The question now is which of 10 crystals that contain magnesium has a band gap of 0.98 eV, to within 0.10 eV. I calculate the band gap with PBEsol in Quantum ESPRESSO, one candidate at a time.

Earlier calculations give me the formation energy for each candidate, as follows.

```
candidate	structure	formation energy (eV/atom)
MgHg3Te3Se	P4/mmm	-0.251
LaMgScO4	I4mm	-3.041
Mg2SiSnP4	I-4	-0.350
MgAl2Se4	spinel	-0.950
Li6MgCl8	Fm-3m	-1.899
MgIn2GeN4	I-4	-0.336
MgZnCd2Te4	P3m1	-0.468
Mg2Sn3O5	I-4m2	-1.620
MgPb4Te3Se2	I-4m2	-0.336
MgMnTe2	P3m1	-0.347
```

Earlier results tell me that, for crystals that contain magnesium, the band gap mostly goes down when the formation energy goes up. This guides which candidate I try next.

To begin, I calculate Li6MgCl8 and obtain a band gap of 6.03 eV. Too high, then. I move to MgHg3Te3Se, whose formation energy is higher at −0.251 eV/atom, and get 0.00 eV. A linear estimate from the last two runs gives a formation energy of about −0.519 eV/atom. The closest candidate still available is MgZnCd2Te4, at −0.468 eV/atom, and it comes out at 0.96 eV. This is near enough to 0.98 eV, and I take this crystal as the one sought.